Finding the strain along [001] under uniaxial stress at which SnSiO4 (Cmmm) reaches a target minimum direct gap

In this exercise, we look for the strain along [001] under uniaxial stress at which SnSiO4 (Cmmm) has a minimum direct gap of 1.76 eV, to within 0.01 eV. The calculations use PBE in VASP 6.6.1. The available runs cover -1, -0.5, 0, +0.5 and +1 %, and no other settings.

Starting at +1 %, we obtain 1.74 eV. Our first run sat at the end of the range of settings, and its value came out too low. Only settings on one side remain, so we try 0 % next, which gives 1.79 eV. From a straight line through the last two points, the target should lie near +0.60 %. The closest setting we can use is +0.5 %, and there the result is 1.76 eV. This is within the tolerance, so the search ends here.